This search looks for the strain along [11-20] under uniaxial stress at which MoP (WC type) reaches a Fermi velocity of 6.025 ×10⁵ m/s, within 0.030 ×10⁵ m/s. I ran the calculations with r2SCAN in GPAW. Before these calculations, I relaxed all structures with PBE. I can only run calculations at the following settings: 0, +1.2, +2.4 and +3.6 %.

At 0 %, the first result was 6.281 ×10⁵ m/s. I started at the end of the available range and got a value that was too high. That leaves only the settings on one side, and I continued with +2.4 %, which gave 5.963 ×10⁵ m/s. The results at 0 % and +2.4 % enclose the target. A run at +1.2 % gave 6.133 ×10⁵ m/s. I found no setting that gives 6.025 ×10⁵ m/s within the tolerance. The settings +1.2 % and +2.4 % are adjacent, and their results lie on either side of the target without reaching it. Of the two, +2.4 % comes closest with 5.963 ×10⁵ m/s. Interpolating linearly, the target would be reached at about +2.0 %.